Calculations with LDA in GPAW were made for one candidate after another, to find among 12 crystals with the zinc-blende structure one with a transverse speed of sound of 3.309 km/s within 0.100 km/s. The following table gives the volume per atom of the candidates, as found in earlier calculations.

| candidate | volume per atom (Å³) |
|---|---|
| SiGe | 20.946 |
| ZnTe | 26.687 |
| GaSb | 27.663 |
| SiC | 10.185 |
| AlAs | 22.381 |
| InP | 24.588 |
| InN | 14.972 |
| InSb | 33.171 |
| AgCl | 24.126 |
| InAs | 27.266 |
| SnC | 15.465 |
| HgSe | 27.983 |

For crystals with the zinc-blende structure, earlier results showed that the transverse speed of sound was mostly lower where the volume per atom was larger. The search made use of this. Calculation began with InSb, whose transverse speed of sound came out at 1.931 km/s. A result that low called for a smaller volume per atom. The next candidate, HgSe, with a volume per atom of 27.983 Å³, gave 1.321 km/s. The result for HgSe moved away from the target, against the rule of thumb, so the volume per atom was not all that counted. The search went on. Since the value was below the target, the search moved to a smaller volume per atom with SiGe, at 20.946 Å³, which gave 3.830 km/s. A linear estimate from the last two results placed the target near a volume per atom of 22.407 Å³. The closest remaining candidate was AlAs, at 22.381 Å³, which gave 3.298 km/s. The result matched the target of 3.309 km/s within the tolerance, so this crystal was the one sought.